**Finding the biaxial strain in the (001) plane at which ZrHfO4 (P-4m2) attains a chosen mean nearest-neighbour distance**

I sought the biaxial strain in the (001) plane at which the mean nearest-neighbour distance of ZrHfO4 (P-4m2) reaches 2.048 Å within 0.001 Å, using LDA calculations in VASP 6.6.1. Calculations can be carried out only at the following settings: -1.5, -0.75, 0, +0.75 and +1.5 %.

My first run used 0 % and gave a value of 2.063 Å.

Given that stretching a crystal usually moves its atoms apart, and that the value so far was too high, the appropriate next setting was -1.5 %. At this setting I found 2.048 Å. With this value inside the tolerance, I stopped the search after two runs in total.